This search looks for a crystal with a mean nearest-neighbour distance of 2.370 Å, within 0.020 Å, among 10 crystals of space group Cm. Each candidate is calculated separately with PBEsol as implemented in the unnamed plane-wave code.

The candidates and their known mean atomic mass are listed below.

```
candidate       mean atomic mass (u)
Ga2SnPbAs2P2                    84.6
ScAl2GaO6                       26.5
ZnBe2CdTe2Se2                   76.1
In3Ag5O4                        79.0
Ga2HgSn                        114.7
Ga6SbAs2P3                      65.2
AlGa2Cd3Sb3Te3                 104.3
Ni2Pt4IrRuSi8                   88.5
Cu2GeTe3                        97.1
AlGaIn4P6                       61.8
```

For crystals of space group Cm, earlier results indicate that the mean nearest-neighbour distance is mostly larger where the mean atomic mass is higher. This trend is used to select the next candidate.

The first calculation, for In3Ag5O4, gives 2.086 Å. With the value too low, the next choice is AlGa2Cd3Sb3Te3, whose mean atomic mass of 104.3 u is higher. The calculation gives 2.690 Å. A linear estimate from the last two results puts the target near a mean atomic mass of 90.9 u. The nearest remaining candidate is Ni2Pt4IrRuSi8 (88.5 u), which yields 2.366 Å. This lies within the tolerance, which identifies this crystal as the one sought.